A crystal with a prescribed longitudinal speed of sound from among crystals that contain gallium

The question here is which of 13 crystals that contain gallium has a longitudinal speed of sound of 7.204 km/s, to within 0.100 km/s. I calculated the longitudinal speed of sound of the candidates one after another with MACE-MPA-0, using MACE. The table below gives the known mean atomic mass of every candidate.

| candidate | structure | mean atomic mass (u) |
|---|---|---|
| Ga5AsP4 | Imm2 | 55 |
| Sc3Ga4InO12 | C2/m | 36 |
| Ga3InAs4 | P-43m | 78 |
| AlGaAg2Se4 | I-4 | 79 |
| AlGa5As2P4 | Cm | 54 |
| GaFe6Ge2 | P-62m | 61 |
| Al2Ga4As3P3 | P1 | 54 |
| GaFe5 | Cmmm | 58 |
| GaCd2Ni3 | P4/mmm | 78 |
| NaGdGa6 | P4/mmm | 75 |
| Sc2GaAsN4 | Pm | 36 |
| YSc2Ga2N5 | R-3m | 39 |
| GaIn5As5P | P3m1 | 87 |

Within crystals that contain gallium, earlier calculations show that the longitudinal speed of sound mostly moves against the mean atomic mass, such that a higher mean atomic mass means a lower longitudinal speed of sound. The search followed this trend.

I started the search with Al2Ga4As3P3, whose longitudinal speed of sound came out as 5.722 km/s. With the result too low, I selected Sc3Ga4InO12, which has a lower mean atomic mass of 36 u. It yielded 7.195 km/s. With this result inside the tolerance, I identified this crystal as the one sought.